For YScAl2O6 (R32), we vary the pressure and calculate the lattice parameter c with PET-MAD-S 1.6 in UPET until it meets 12.483 Å, within 0.007 Å. Only the settings 0, 1.5, 3, 4.5 and 6 GPa are available for runs.

Starting at 0 GPa, the calculation gives 12.583 Å. Because pressure usually shortens the lattice parameters, a result that is too high points to 3 GPa as the next setting. That run gives 12.505 Å.

A straight line through the last two runs reaches the target at about 3.8 GPa. The nearest available setting is 4.5 GPa, which gives 12.468 Å. Between 3 GPa and 4.5 GPa there is no further setting, and the target of 12.483 Å sits between their results. Neither is within the tolerance. The search reports 4.5 GPa as the closest, at 12.468 Å, and estimates by a straight line that the target lies near 3.9 GPa.